Among 12 crystals that contain oxygen, which one has a shear modulus of 19 GPa to within 3 GPa? We calculate the shear modulus with MACE-MPA-0 in MACE, taking one candidate at a time. Earlier calculations provide the formation energy of every candidate. These values are collected in the following table.

\begin{tabular}{lr}
\hline
candidate & formation energy (eV/atom) \\
\hline
Y2CuAgO4 (P-3m1) & -2.4553 \\
Bi4TeSO4 (Cmmm) & -1.0436 \\
LiNbO3 (R-3) & -2.6262 \\
CaZn3O4 (Pm) & -1.8876 \\
Mg3HgO4 (Cmmm) & -2.0825 \\
Y2HfSiO7 (Cm) & -3.5016 \\
Mg4CuO5 (I4/m) & -2.3584 \\
AuB3O6 (C2) & -1.8646 \\
AlGaO3 (R32) & -2.5730 \\
Mg3GeO4 (Cmmm) & -2.2226 \\
Hf2SiSnO8 (P-1) & -2.8375 \\
CaTaO3 (cubic perovskite) & -2.9199 \\
\hline
\end{tabular}

Among crystals that contain oxygen, a higher formation energy mostly goes with a lower shear modulus, as earlier results show. This tells us which candidates to try first. For Mg3GeO4, the first candidate, the calculation yields 63 GPa. Since the value is too high, we choose Bi4TeSO4, which has a higher formation energy of −1.0436 eV/atom. The calculation yields 21 GPa. This is close enough to the target of 19 GPa, so this is the crystal we set out to find.